**Tuning the minimum direct gap of SrPtTeO6 (P312) by biaxial strain in the (0001) plane**

Target: a minimum direct gap of 2.88 eV for SrPtTeO6 (P312), within 0.02 eV. Setting varied: biaxial strain in the (0001) plane. Method: LDA in GPAW 26.7.0. Values are available at -4.5, -3, -1.5 and 0 %. Other settings have no entries.

We start at 0 %. This gives 2.55 eV. The first run used a setting at one end of the range. Its result was too low. Only settings on one side are left. The next run uses -3 % and gives 2.89 eV.

This matches the target of 2.88 eV within the tolerance. The search stops after two runs. An interpolation between the runs gives exactly 2.88 eV at about -2.91 %.